A target ionisation energy among films with (110) faces

Target: an ionisation energy of 6.4 eV, within 0.1 eV, among 11 films with (110) faces. Candidates are computed one by one using LDA in GPAW 26.7.0. All crystal structures had been relaxed with r2SCAN before these calculations. From earlier calculations, the candidates have the following band gaps:

\begin{tabular}{lrrr}
\hline
candidate & crystal structure & film & band gap (eV) \\
\hline
MgScGa(110) & half-Heusler & 9.0 Å & 0.15 \\
SiGe(110) & zinc blende & 4.0 Å, H-capped & 2.18 \\
InCuSe2(110) & I-42d & 8.1 Å & 0.61 \\
Al3As2P(110) & – & 12 Å, P at the surface & 1.01 \\
BAs(110) & zinc blende & 22.0 Å & 0.23 \\
MgSe(110) & zinc blende & 16.8 Å & 2.54 \\
Cs2PtH3F3(110) & Fmm2 & 12.4 Å & 2.26 \\
GaSb(110) & zinc blende & 13.0 Å & 0.36 \\
SiO2(110) & rutile & 11.9 Å & 4.03 \\
InSb(110) & zinc blende & 7.0 Å & 0.26 \\
SrCaTe2(110) & P4/mmm & 9.7 Å & 1.77 \\
\hline
\end{tabular}

The choice is guided by earlier results for films with (110) faces: where the band gap is larger, the ionisation energy is mostly higher.

Starting with InCuSe2(110), the ionisation energy comes out as 5.3 eV. Below the target, hence SrCaTe2(110) next, whose band gap of 1.77 eV is larger. Result: 4.8 eV. SrCaTe2(110) took the value further from the target despite its band gap, so the rule of thumb has limits here. We continue. Since the value is too low, we pick SiO2(110) with its larger band gap (4.03 eV) and obtain 8.3 eV. A straight line through the last two results puts the target at a band gap of about 2.80 eV. Closest among those left is MgSe(110) (2.54 eV), which gives 6.4 eV. That matches 6.4 eV within tolerance, and this crystal is the one looked for, found after four runs.